## Which crystal to pick among crystals of four elements for a target mean nearest-neighbour distance

Which of 17 crystals of four elements has a mean nearest-neighbour distance of 2.4030 Å, within 0.0300 Å? The mean nearest-neighbour distance was calculated with PET-OMAD-S in UPET, one candidate at a time. For each candidate the mean atomic mass is already known. It is listed here.

```
candidate     structure  mean atomic mass (u)
Na2La2Ti3O10     I4/mmm                 36.91
CaYCu3S4          P-43m                 49.76
Ga2InAsP2          Imm2                 65.19
SiGe2PbO8          Cmm2                 42.38
In4NiAg6Au           Cm                113.51
ScZnAlPd          F-43m                 60.93
AlAgPtRu          F-43m                107.75
LaYTa2O8             P2                 59.81
Sr2TaInO6         Fm-3m                 56.70
ZrTiVN3            P3m1                 38.68
Cs2NaYF6          Fm-3m                 49.17
NbSiGeC             R3m                 51.41
YScInN3            Imm2                 48.45
ZrTiSn2S8          C2/m                 52.75
B4Sb2AsP            R3m                 49.08
Ta4InTe4Se4       F-43m                128.07
NaTlSb2Te4         C2/m                122.66
```

For crystals of four elements, previous calculations suggest a simple rule: where the mean atomic mass is higher, the mean nearest-neighbour distance is mostly larger. The next candidate is picked accordingly.

A first calculation for YScInN3 yields a mean nearest-neighbour distance of 2.2832 Å. That is too low, so a crystal with a higher mean atomic mass comes next: LaYTa2O8, with a mean atomic mass of 59.81 u. It gives 1.9894 Å. With LaYTa2O8 the value went the wrong way, contrary to the rule of thumb. Clearly the mean atomic mass does not decide everything, and the search goes on. Since the value is too low, the next candidate should have a higher mean atomic mass. That is AlAgPtRu, at 107.75 u, and it yields 2.6641 Å. Too high, so we looked for a lower mean atomic mass. The choice is Ga2InAsP2, whose mean atomic mass is 65.19 u, and the result is 2.4036 Å. That matches the target of 2.4030 Å, and the search ends with this crystal.